The question is which of 13 crystals that contain oxygen has a density of 7.9 g/cm³, within 0.1 g/cm³. I calculated candidates one at a time using r2SCAN in VASP 6.6.1. This table gives the mean atomic mass of each candidate, known before the search.

```
candidate       structure  mean atomic mass (u)
ScTaO4               Cmmm                 48.32
SiO2                   P1                 20.03
BaSr2Nb3O9         P4/mmm                 49.02
WPb2O5               C2/m                 84.78
Ga2CdSnO6           P-6m2                 46.66
Ba3SrCa2Mo2O12      P-4m2                 48.18
In3Cu5O4               Cm                 60.52
In2TeO               R-3m                 93.31
Ca2TiSnO6            Pmm2                 34.27
Sr2VInO6            Fm-3m                 43.70
Ba2ScNbO6            Amm2                 50.85
NaCrO2               C2/m                 26.75
YScSi2O7               C2                 27.46
```

Earlier results for crystals that contain oxygen show that those with a higher mean atomic mass mostly have a higher density. I used this to guide the choice.

The first candidate is Ga2CdSnO6, and its density comes out as 6.1 g/cm³.

Since the result is below the target, I picked In3Cu5O4, with a higher mean atomic mass of 60.52 u. Its result is 6.3 g/cm³.

That is too low, so next is a crystal with a higher mean atomic mass: WPb2O5, with 84.78 u. It gives 8.0 g/cm³.

That is close enough to 7.9 g/cm³, so the search ends with this crystal.